Choosing the pressure for a set band gap in Ba2CaTeO6 (Fm-3m)

The question is which pressure brings the band gap of Ba2CaTeO6 (Fm-3m) to 3.26 eV within 0.04 eV. It is answered by runs with PBEsol in VASP. The available settings are limited to 0, 3, 6 and 12 GPa.

The search begins at 3 GPa, which gives 3.47 eV. The result is too high, and one run cannot show the direction. So the next run is at 0 GPa, which gives 3.26 eV. This is within the tolerance. The search ends.